The band gap as a search criterion across crystals of space group C2/c

We search 12 crystals of space group C2/c for a band gap of 2.7 eV. The tolerance is 0.2 eV. Candidates are calculated one after the other with mBJ in VASP. Before these calculations, all structures had been relaxed with r2SCAN.

For each candidate, the known mean atomic mass is given below.

| candidate | mean atomic mass (u) |
|---|---|
| NaMgAlS3 | 28.4 |
| Al2SiO5 | 20.3 |
| Y2Ge2O7 | 39.6 |
| SiO2 | 20.0 |
| YGa2N3 | 45.1 |
| YNbO4 | 41.0 |
| LuTiSi2O7 | 35.5 |
| Li2ZrO3 | 25.5 |
| NaAlSi2O6 | 20.2 |
| Ga2Ge2O7 | 36.1 |
| Ag3AsS3 | 70.7 |
| Sc2Ge2O7 | 31.6 |

Among crystals of space group C2/c, those with a higher mean atomic mass mostly have a smaller band gap, according to earlier results. The search uses this trend.

A first calculation, for Al2SiO5, gives 7.7 eV.

This is too high, so a crystal with a higher mean atomic mass is next: YGa2N3, with 45.1 u. It gives 2.8 eV.

This crystal is the one sought, and the search stops.